# Crystals that contain aluminium: screening by elastic constant C12

The elastic constant C12 of 8 crystals that contain aluminium is calculated one candidate at a time, with LDA in GPAW, until one comes within 5.00 GPa of 147.99 GPa. Earlier calculations give the following values of formation energy for the candidates.

```
candidate      structure  formation energy (eV/atom)
Al2Pt       antifluorite                       -0.89
Al2CoIr           P4/mmm                       -0.80
InAlSb2            P-4m2                       -0.12
ScAlO3               R32                       -3.59
Al2BiAs             P3m1                       -0.13
GaAlP2             P-4m2                       -0.50
LaScAlBiO6            R3                       -3.16
Al2CuRh           P4/mmm                       -0.66
```

In selecting candidates, use was made of the observation that crystals that contain aluminium with a higher formation energy mostly have a lower elastic constant C12, according to earlier results. The first calculation, for Al2CuRh, yields an elastic constant C12 of 139.64 GPa. Since the result is too low, Al2Pt is chosen next for its lower formation energy of -0.89 eV/atom. Its calculated value is 121.04 GPa. Al2Pt does not follow the rule of thumb, as its result lies further from the target. Factors other than the formation energy thus contribute. The search proceeds. To raise the result, a candidate with a lower formation energy is selected: LaScAlBiO6 (-3.16 eV/atom), giving 150.42 GPa. Its value lies within the tolerance, and it is thus the crystal sought.